Adjustment of biaxial strain in its plane to obtain a given density of states at the Fermi level in NbS2 (single layer)

The aim is to find the biaxial strain in its plane for which NbS2 (single layer) has a density of states at the Fermi level of 2.169 states/eV per atom, to within 0.020 states/eV per atom. Calculations with GFN1-xTB, carried out in tblite 0.8.0, serve this purpose. Results can be obtained at 0, +1, +2 and +3 %, and at no other settings.

The starting point is 0 %, which gives 1.796 states/eV per atom. A result below the target at the outermost setting leaves only one direction open for the search. The calculation proceeds to +1 %, which gives 1.931 states/eV per atom. A straight line fitted to the last two values meets the target at approximately +2.8 %. The run at +3 %, the setting closest to this estimate, returns 2.179 states/eV per atom. The target is thereby reached within the tolerance, and the search closes after three runs.